At which strain along [010] under uniaxial stress does SnPb5Se2S4 (C2/m) have a transverse strain of -0.414 %, within 0.090 %? To find out, we run PBE calculations in CP2K at several settings. Calculations are available only at -3, -1.5, +1.5 and +3 %, so the answer has to be chosen from among these settings.

The first run, at -3 %, gives 0.897 %. We know that a crystal that is stretched in one direction usually shrinks across it. With the value so far too high, this tells us to continue with -1.5 %, and that run yields 0.444 %. A straight line through the last two runs reaches the target at about +1.3 %. The nearest available setting is +1.5 %, which gives -0.448 %. This meets the target of -0.414 % within the tolerance, which ends the search.